Among 10 crystals that contain nitrogen, we look for one whose density is 7.113 g/cm³, allowing 0.200 g/cm³. Each candidate's density is calculated in turn using PET-MAD-S 1.6 in UPET. What we know beforehand is the mean atomic mass of every candidate, listed here:

```
candidate         mean atomic mass (u)
NbWCN (P3m1)                        76
HfNbMo2N4 (P2/m)                    65
NbWCN (Pmma)                        76
Ti2VMoN4 (Cm)                       37
Sr2AuN (Cmcm)                       97
GaIn5N6 (Amm2)                      61
TaRuN2 (P3m1)                       78
In2B2AsN3 (Cm)                      46
W2MoN3 (P3m1)                       84
HfNb3N4 (Pm-3m)                     64
```

Among crystals that contain nitrogen, a higher mean atomic mass has mostly gone together with a higher density in earlier results. This trend, which we apply only within crystals that contain nitrogen, guides our choice. The search starts with NbWCN (Pmma), for which the result is 11.898 g/cm³. The value is too high. A lower mean atomic mass should help, so we take Ti2VMoN4, whose mean atomic mass is 37 u, and obtain 6.561 g/cm³. Drawing a straight line through the last two results, we expect the target near a mean atomic mass of 41 u. The closest remaining candidate is In2B2AsN3 (46 u), which yields 6.005 g/cm³. The result for In2B2AsN3 moved away from the target, against the rule of thumb, so the mean atomic mass is not all that counts. The search continues nonetheless. Since the result is below the target, we turn to a crystal with a higher mean atomic mass, namely GaIn5N6 (61 u). It gives 7.117 g/cm³. The search is thus finished after four runs, since this crystal is the one we set out to find.